Searching among films that contain zirconium for a chosen ionisation energy

Among 11 films that contain zirconium, a crystal with an ionisation energy of 6.44 eV is sought, with a tolerance of 0.10 eV. Each candidate is calculated in turn, using r2SCAN in the unnamed plane-wave code. The table below lists the band gap for each candidate. The values come from earlier calculations.

```
candidate,crystal structure,film,band gap (eV)
ZrZnN2(11-20),P3m1,4.9 Å,2.0
Sr2ZrTiO6(100),I4/m,8.5 Å,3.4
ZrCoBi(110),half-Heusler,11.0 Å,0.2
SrZrTiPbO6(100),I-4,8.6 Å,2.9
ZrTi3O8(100),Cmmm,9.7 Å,1.9
Ba2ZrO4(100),I4/mmm,8.3 Å,3.2
ZrHf3O8(100),Cmmm,6.8 Å,4.6
BaZrO3(100),I4/mcm,6.0 Å,4.1
Sr2ZrSnO6(100),P4/mbm,11.6 Å,3.0
ZrO2(001),Pnma,9.7 Å,4.5
SrZrO2(11-20),R3m,5.4 Å,0.2
```

Within films that contain zirconium, earlier results show a trend. Those whose band gap is larger mostly have an ionisation energy that is higher. This trend guides which candidate is taken next.

1. The first candidate is ZrHf3O8(100). Its ionisation energy comes out as 7.74 eV.
2. Since the result lies above the target, a crystal with a smaller band gap is taken next: Ba2ZrO4(100), at 3.2 eV, which gives 3.92 eV.
3. A straight line through the last two results puts the target at a band gap of about 4.1 eV. Of the crystals left, BaZrO3(100) comes nearest (4.1 eV) and gives 4.95 eV.
4. A result that is too low calls for a larger band gap. The candidate ZrO2(001) has 4.5 eV. It yields 6.39 eV.

The target was 6.44 eV, and this result lies within the tolerance. This crystal is therefore the one that was sought.